### Target effective hole mass among crystals that contain calcium

Target: effective hole mass of 0.31 mₑ (tolerance 0.04 mₑ). Candidates: 12 crystals that contain calcium. Method: LDA, CP2K, one candidate per run.

Earlier calculations give the following band gap for each candidate.

```
candidate         structure  band gap (eV)
CaCN2                  R-3m            3.3
CaMg2Bi2              P-3m1            0.7
Ca2AsI                 R-3m            1.4
Ca6As2PI3              C2/m            1.4
CaZnSeS                 R3m            1.5
CaGaAsO              P6_3mc            1.6
Ca4Te3Se              Pm-3m            1.4
CaLaScO4               I4mm            2.0
CaH2O2                P-3m1            4.2
Ca2SbI                 R-3m            1.0
CaAlAsO              P6_3mc            2.1
RbCaBr3    cubic perovskite            3.9
```

For crystals that contain calcium, earlier results indicate that the effective hole mass is mostly larger where the band gap is larger. Candidates are selected accordingly. CaGaAsO is calculated first. Result: 0.21 mₑ. The result falls short of the target. The next choice, CaAlAsO, has a larger band gap of 2.1 eV and gives 0.33 mₑ. The result matches 0.31 mₑ, so this crystal is the one sought. The search ends after two runs.